Calculations with PET-OMat-S in UPET 0.3.1 were used to find the biaxial strain in the (100) plane at which the mean nearest-neighbour distance of Sr2NbRuO6 (P4/mmm) is 2.151 Å, within 0.001 Å. The setting can only take the values 0, +0.8, +1.6 and +2.4 %.

The initial calculation at 0 % gives 2.147 Å.

The value so far is too low. Since stretching a crystal usually moves its atoms apart, the next setting to try is +0.8 %, which gives 2.151 Å. That is close enough to 2.151 Å to be within the tolerance, so no further runs are needed.